Locating a specified elastic constant C11 among crystals of space group P4/mmm

The search covers 12 crystals of space group P4/mmm. Target: an elastic constant C11 of 244.7 GPa, tolerance 9.0 GPa. Each candidate is calculated separately with SevenNet-0 in SevenNet. For each candidate, mean nearest-neighbour distance is already available from earlier calculations:

```json
[
  {"candidate": "ZnCdSn2O4", "mean nearest-neighbour distance (Å)": 2.411},
  {"candidate": "Ba2CoNiO5", "mean nearest-neighbour distance (Å)": 2.077},
  {"candidate": "In6Pt", "mean nearest-neighbour distance (Å)": 2.937},
  {"candidate": "ZrTiPb2O6", "mean nearest-neighbour distance (Å)": 2.170},
  {"candidate": "SrCa6Pb", "mean nearest-neighbour distance (Å)": 3.641},
  {"candidate": "Ba2Hf3PbO9", "mean nearest-neighbour distance (Å)": 2.262},
  {"candidate": "K2IBr", "mean nearest-neighbour distance (Å)": 3.596},
  {"candidate": "Ba2TaSbO6", "mean nearest-neighbour distance (Å)": 2.246},
  {"candidate": "Ca2VNiO6", "mean nearest-neighbour distance (Å)": 2.017},
  {"candidate": "ZrNbPb2O6", "mean nearest-neighbour distance (Å)": 2.229},
  {"candidate": "In6Ni", "mean nearest-neighbour distance (Å)": 2.848},
  {"candidate": "CsLaGe2O6", "mean nearest-neighbour distance (Å)": 2.118}
]
```

Earlier results for crystals of space group P4/mmm show that a larger mean nearest-neighbour distance mostly goes with a lower elastic constant C11. This guides the choice among crystals of space group P4/mmm.

1. Candidate 1: K2IBr. Result: 32.9 GPa.
2. The result is below the target, so the next candidate has a smaller mean nearest-neighbour distance: ZnCdSn2O4, at 2.411 Å. It gives 173.5 GPa.
3. To raise the value, a crystal with a smaller mean nearest-neighbour distance is taken: Ca2VNiO6, at 2.017 Å. Its result is 249.9 GPa.

This crystal satisfies the requirement, so no further candidates are checked. Total: three runs.